Among 10 crystals of four elements, one with a minimum direct gap of 1.30 eV, within 0.10 eV, is sought. Each candidate gets its own revPBE calculation in GPAW 26.7.0. From earlier calculations, volume per atom for each candidate is as follows.

```json
[
  {"candidate": "BaAlSiH (P3m1)", "volume per atom (Å³)": 21.767},
  {"candidate": "LuAl2GaO6 (R3)", "volume per atom (Å³)": 10.538},
  {"candidate": "AlGa3Sb2P2 (Amm2)", "volume per atom (Å³)": 25.802},
  {"candidate": "ZrTiSn2O6 (P4mm)", "volume per atom (Å³)": 14.957},
  {"candidate": "ScAlGa2O6 (R3)", "volume per atom (Å³)": 10.426},
  {"candidate": "LaAl2BiO6 (R32)", "volume per atom (Å³)": 11.387},
  {"candidate": "Al2GaSb2As (Imm2)", "volume per atom (Å³)": 28.418},
  {"candidate": "LaYAl2O6 (R32)", "volume per atom (Å³)": 11.046},
  {"candidate": "AlInAsP (R3m)", "volume per atom (Å³)": 25.360},
  {"candidate": "MgZn2SeS2 (P3m1)", "volume per atom (Å³)": 22.848}
]
```

For crystals of four elements, earlier calculations found a smaller minimum direct gap mostly where the volume per atom is larger. The next candidate is picked on that basis.

The first candidate is AlInAsP. Its minimum direct gap comes out as 1.02 eV.

Since the value is too low, BaAlSiH is tried next for its smaller volume per atom of 21.767 Å³. It gives 1.19 eV.

To raise the result, the next crystal has a smaller volume per atom: ZrTiSn2O6, at 14.957 Å³. Its calculation gives 2.21 eV.

Ending the search here. From the results so far and the guiding rule, the wanted crystal should have its volume per atom between 14.957 Å³ and 21.767 Å³. No candidate left untried falls between these values. Closest so far: BaAlSiH at 1.19 eV.